At which biaxial strain in the (0001) plane does the volume per atom of SrSn2As2 (R-3m) come to 26.31 Å³, to within 0.05 Å³? We answer this question with revPBE+D3(BJ) calculations in CP2K 2026.2. Runs may be carried out at -1.6, -0.8, 0, +0.8 and +1.6 %, and at no other settings.

We begin at 0 %, which yields 26.78 Å³.

Because stretching a crystal usually gives it more volume, a result that is too high tells us on which side of the current setting to look. The next run uses -1.6 % and yields 26.30 Å³.

The result therefore meets the target within the tolerance. In total, two runs were needed.